To find which of 16 crystals of four elements reaches a volume per atom of 24.890 Å³ (within 0.800 Å³), I ran HSE06 in VASP on one candidate after another.

For each candidate I already had the mean atomic mass, shown in this table.

```
candidate   structure  mean atomic mass (u)
Sn4TeSeS6         R3m                  72.8
GaCd2AgSe4      I-42m                  89.8
Cu2SiSeS2        Imm2                  49.7
Sc2CuAgS4      P222_1                  48.7
CuSiPS            R3m                  38.7
Zn2AlPN4          I-4                  30.6
ZnSiSbAs           Pc                  72.5
ZnHg2PbSe4        R3m                 123.7
HfCd4SiO8        P2/m                  56.0
Zn5HgSe2S4       P3m1                  67.8
SnPbTeSe           Pm                 133.1
AlGa2InP4        Amm2                  50.6
In4GeP2Te       I-42m                  90.2
Zn2Cd2SeS3        R3m                  66.3
MgNbVO6            Cm                  29.3
Na2AlGaTe4         Pc                  81.6
```

Among crystals of four elements, a higher mean atomic mass has mostly gone with a larger volume per atom in earlier results. I relied on that when picking candidates.

The first candidate is GaCd2AgSe4, and its volume per atom comes out as 27.040 Å³. Since the value is too high, the next choice is Na2AlGaTe4, whose mean atomic mass is lower at 81.6 u. The result is 34.115 Å³. That result for Na2AlGaTe4 goes against the trend, so the mean atomic mass alone doesn't decide it. I continued from this point. With the value too high, the next candidate is CuSiPS, with a lower mean atomic mass (38.7 u). It yields 17.825 Å³. A linear estimate from the last two results gives a mean atomic mass of roughly 57.3 u, so I went with HfCd4SiO8 (56.0 u), the closest left, and got 12.017 Å³. That result for HfCd4SiO8 goes against the trend, so the mean atomic mass alone doesn't decide it. I continued from this point. To bring the value up, Sn4TeSeS6 is chosen for its higher mean atomic mass (72.8 u). Result: 25.260 Å³. This is the one, and the search ends here.